### Density of W2TeSe3 (P3m1) as a function of biaxial strain in the (0001) plane

This entry determines the biaxial strain in the (0001) plane at which W2TeSe3 (P3m1) attains a density of 9.496 g/cm³, within a tolerance of 0.040 g/cm³. The calculations use r2SCAN+rVV10 and were run in the unnamed code. The available settings are restricted to -3, -1.5, 0, +1.5 and +3 %, and no intermediate values can be computed.

The initial run is made at 0 %. It gives 9.289 g/cm³.

The value obtained so far is too low. Since stretching a crystal usually lowers its density, the next run is made at −1.5 %, which gives 9.507 g/cm³. This value lies within the tolerance, so no further runs are needed.